The aim is to find the strain along [010] under uniaxial stress at which the density of TiSi2O6 (C2) comes to 2.51 g/cm³, within 0.01 g/cm³, using rigid-ion Morse calculations in LAMMPS. The accessible settings are limited to 0, +1.2, +2.4 and +3.6 %, and no intermediate values can be run.

Starting at 0 %, the result is 2.57 g/cm³.
Because stretching a crystal usually lowers its density, a value that is too high indicates which side to search next. The choice is +1.2 %, giving 2.54 g/cm³.
The last two runs, joined by a straight line, put the target near +2.4 %. +2.4 % is the closest available setting and gives 2.51 g/cm³.
This is within the tolerance of the target, and the search ends.

Listed in the following table are all runs, in the order they were made.

| strain (%) | density (g/cm³) |
|---|---|
| 0 | 2.57 |
| 1.2 | 2.54 |
| 2.4 | 2.51 |